### Which biaxial strain in the (100) plane gives LaLuO3 (Pnma) the volume per atom we want?

Using SevenNet-0 in SevenNet, I look for the biaxial strain in the (100) plane at which the volume per atom of LaLuO3 (Pnma) equals 14.30 Å³, within 0.03 Å³. You can choose among -3.6, -2.4, -1.2 and 0 %, since these are the settings at which runs can be done.

I begin with 0 %, which yields 14.71 Å³. With the value too high, I look at what we know: stretching a crystal usually gives it more volume. This points me to −1.2 %, and that run gives 14.51 Å³. I fit a straight line to the last two runs and read off about −2.5 %. The run at −2.4 %, the nearest available setting, gives 14.30 Å³. That is close enough to 14.30 Å³, and the search ends.